### Log: density of states near the Fermi level of Ti3Co3Si2Ge (P-6) as a function of biaxial strain in the (0001) plane

Using PBE in VASP 6.6.1, I vary the biaxial strain in the (0001) plane until the density of states near the Fermi level of Ti3Co3Si2Ge (P-6) is 0.848 states/eV per atom to within 0.006 states/eV per atom. The settings open to me are -2, -1, 0, +1 and +2 %, and nothing else.

I started at 0 % and got 0.802 states/eV per atom. The value is below the target. To find out which way to move, I ran +1 %, which gives 0.830 states/eV per atom. The last two runs, joined by a straight line, point to about +1.6 %. The closest I can take is +2 %, which gives 0.845 states/eV per atom. Good enough: the result is within tolerance, and I made three runs in total.